## Data for HfTiNb2O8 (Pm): lattice parameter b against pressure

At which pressure does the lattice parameter b of HfTiNb2O8 (Pm) reach 3.0446 Å, within 0.0010 Å? This is determined by calculations with PET-MAD-S 1.6 in UPET. No settings other than 0, 2, 4 and 8 GPa were considered in the calculations.

A first run is made at 0 GPa. It gives 3.0517 Å. The next run used 4 GPa, which gave 3.0382 Å. This setting was chosen on the side indicated by physics, since pressure usually shortens the lattice parameters and the preceding value was too high. The last two runs, joined by a straight line, place the target at about 2.1 GPa. At 2 GPa, the nearest setting available, 3.0450 Å is obtained. The deviation from the target is within the tolerance. The search was therefore closed.

In the table below, the runs described above are given in chronological order.

| pressure (GPa) | b (Å) |
|---|---|
| 0 | 3.0517 |
| 4 | 3.0382 |
| 2 | 3.0450 |